**Finding the biaxial strain in the (001) plane that gives Al2SnO5 (Cmcm) a wanted volume per atom**

Here we search for the biaxial strain in the (001) plane that gives Al2SnO5 (Cmcm) a volume per atom of 10.96 Å³, within 0.01 Å³, using PBEsol in Quantum ESPRESSO 7.5. Only the settings -0.8, 0, +0.8 and +1.6 % are available for runs.

The search begins at +0.8 %, which gives 11.15 Å³. So far the result is too high. We know that stretching a crystal usually gives it more volume, so we move to -0.8 % and get 10.96 Å³. The result is within the tolerance, so no more runs are needed. The search took two runs.